To find the pressure that brings the band gap of MgZnSe2 (P6_3mc) to 3.6 eV (within 0.1 eV), I ran a series of GLLB-SC calculations with GPAW. Before these calculations, the structures had been relaxed with a different method, LDA. Only the following settings are available for the runs: 0, 2, 4 and 8 GPa.

I started at 0 GPa, which gives 3.1 eV. Too low on the first try, and that try was already at one end of the range. So the remaining candidates all lie on one side, and the next run uses 2 GPa, giving 3.2 eV.

Drawing a straight line through the last two points puts the target near 10.0 GPa. The closest setting I can use is 8 GPa, and it gives 3.6 eV. The result is within the tolerance around the target, which ends the search after three runs.